The question here is at which biaxial strain in the (010) plane the mean nearest-neighbour distance of W2MoSi6 (C222) reaches 2.512 Å, within 0.004 Å, and we answer it with PET-OMat-S calculations in UPET. We're limited here, because the only settings available for a run are -3.6, -2.4, -1.2 and 0 %.

First we try 0 %. That gives 2.570 Å. The value so far is too high, and since stretching a crystal usually moves its atoms apart, the next setting to try is -1.2 %, which gives 2.542 Å. Following a straight line through the last two results lands us near -2.5 %. Running at the closest setting, -2.4 %, we get 2.514 Å. At -2.4 % the result is 2.514 Å, close enough to 2.512 Å, and the search ends after three runs.